Which of these 12 films that contain oxygen has an ionisation energy of 5.660 eV, within 0.100 eV? We'll check them one by one, using PBE in GPAW 26.7.0. We already know the band gap of each candidate from earlier calculations. Here they are.

```
candidate        crystal structure                     film  band gap (eV)
TaBiO4(110)               I4_1/amd                    8.0 Å            3.0
Mg5Zn2O7(110)                    –  10 Å, Zn at the surface            1.1
SiCO4(010)                       –    8 Å, O at the surface            5.6
HfWO4(100)                    P2_1                    9.9 Å            0.3
CO2(100)                  P4_12_12                    8.2 Å            5.1
ZrHf3O8(010)                  Cmmm                   10.4 Å            2.8
LaNbSi2O8(100)               I-4m2                    3.5 Å            1.3
CaHfTeO2(100)                 I4mm                    3.8 Å            1.7
LaTiTaO6(11-20)               P312                   10.5 Å            2.9
ZrO2(100)                 P4_2/nmc                   16.3 Å            3.4
AlAgO2(11-20)                 R-3m                    8.7 Å            1.4
TiWO4(001)                    P2/c                    9.8 Å            0.5
```

Earlier results for films that contain oxygen show a pattern. Those with a larger band gap mostly have a higher ionisation energy. We use that to pick the next candidate. Start with CO2(100). It comes out at 9.329 eV. The value is too high, so we move to a smaller band gap. We take LaNbSi2O8(100) (1.3 eV) and get 6.658 eV. Above target. Next is HfWO4(100), whose band gap is smaller, at 0.3 eV. We get 4.546 eV. The value is too low, so we move to a larger band gap. We take Mg5Zn2O7(110) (1.1 eV) and get 5.647 eV. That does it. The value for Mg5Zn2O7(110) is 5.647 eV, within range of 5.660 eV.